Finding the pressure that gives InN (rock salt) a target lattice parameter a

At which pressure does the lattice parameter a of InN (rock salt) reach 4.694 Å, within 0.005 Å? Answered by PBE+rVV10L calculations in VASP 6.6.1. Runs are possible only at 0, 3, 6 and 12 GPa.

Run 1, at 6 GPa, gives 4.640 Å.

The value is too low. Since pressure usually shortens the lattice parameters, the next setting is 0 GPa, which gives 4.692 Å.

This is within tolerance, and the search ends after two runs.